## Density across crystals that contain hafnium: searching for a target value

The question is which of 13 crystals that contain hafnium has a density of 8.9 g/cm³, within 0.2 g/cm³. The density is calculated with r2SCAN in VASP 6.6.1, one candidate at a time.

The mean atomic mass of each candidate, known in advance, is listed here.

```
candidate           mean atomic mass (u)
NaLaZrHfO6 (I-4)                   52.76
ZrHfPdSi (Pm)                     101.05
HfTi3Si4 (Pm)                      54.30
HfTaVN3 (P3m1)                     75.40
Zr2HfTiNbN5 (Imm2)                 57.17
HfNi2Sb (P6_3/mmc)                104.41
ZrHf3O8 (P-43m)                    62.89
Sr2HfTiO6 (P4mm)                   49.76
Zr3HfCN3 (R3m)                     63.27
HfSn3Se8 (Pm-3m)                   97.20
Zr4Hf2C3N3 (Cm)                    66.66
Hf4CN2 (I-4m2)                    107.71
HfPbO3 (P6_3/mmc)                  86.74
```

A rule of thumb from earlier work on crystals that contain hafnium: where the mean atomic mass is higher, the density is mostly higher. This guides the choice here.

The calculation for Hf4CN2, the first candidate, gives 13.3 g/cm³. We are above the target, so I chose Zr4Hf2C3N3, which has a lower mean atomic mass (66.66 u). The calculation gives 8.9 g/cm³. Zr4Hf2C3N3 gives 8.9 g/cm³, which meets the target of 8.9 g/cm³, in two runs.